## Films that contain fluorine screened for a wanted work function

The aim was to find, among 12 films that contain fluorine, a crystal with a work function of 4.024 eV within 0.100 eV. Calculations used PBEsol in VASP, one candidate after another. We list below the mean nearest-neighbour distance of each candidate. The values come from earlier calculations.

| candidate | crystal structure | film | mean nearest-neighbour distance (Å) |
|---|---|---|---|
| MgFeF4(100) | Cmmm | 13.4 Å | 1.98 |
| TiOF(0001) | R-3m | 11.5 Å | 2.09 |
| K2PdF4(001) | I4/mmm | 6.4 Å | 2.29 |
| BaAgF6(11-20) | R-3m | 3.8 Å | 2.07 |
| ZnCdNF(11-20) | P3m1 | 10.2 Å | 2.05 |
| CuF2(010) | P2_1/c | 9.3 Å | 1.91 |
| CdCoF4(010) | Cmmm | 13.9 Å | 2.06 |
| Li2AgF6(100) | P4_2/mnm | 4.7 Å | 1.89 |
| LiAgF2(10-10) | R-3m | 3.4 Å | 1.91 |
| Ag2F(11-20) | CdI2 type | 4.4 Å | 2.39 |
| Cd2NF(11-20) | R-3m | 3.5 Å | 2.21 |
| NbSbF(11-20) | R3m | 7.6 Å | 2.34 |

Earlier results for films that contain fluorine show that those with a larger mean nearest-neighbour distance mostly have a smaller work function. We used this to guide the choice.

For MgFeF4(100), the first candidate, the work function is 5.521 eV. To lower the result, we chose TiOF(0001), whose mean nearest-neighbour distance is larger (2.09 Å). This gives 4.035 eV. Its value matches 4.024 eV within the tolerance, so this crystal is the one we looked for.